Finding the pressure that gives H2C4SN (P2_1/c) the wanted minimum direct gap

The question for this entry: at which pressure does the minimum direct gap of H2C4SN (P2_1/c) reach 2.956 eV, within 0.020 eV? We answer it with r2SCAN+D4 calculations in the unnamed plane-wave code. Runs are possible only at 0, 1.5, 3, 4.5 and 6 GPa.

A first calculation at 0 GPa yields 3.099 eV. Because the first run already used an extreme setting and its value was too high, the search can only move in one direction. We tried 3 GPa next, which gives 2.917 eV. With the target bracketed by the runs at 0 GPa and 3 GPa, 1.5 GPa is the natural next choice. It gives 2.997 eV. Between the neighbouring settings 1.5 GPa and 3 GPa the result passes through 2.956 eV, but neither run lands within the tolerance. The nearest is 3 GPa with 2.917 eV. A straight line between the two results puts the crossing at about 2.3 GPa. No setting is found.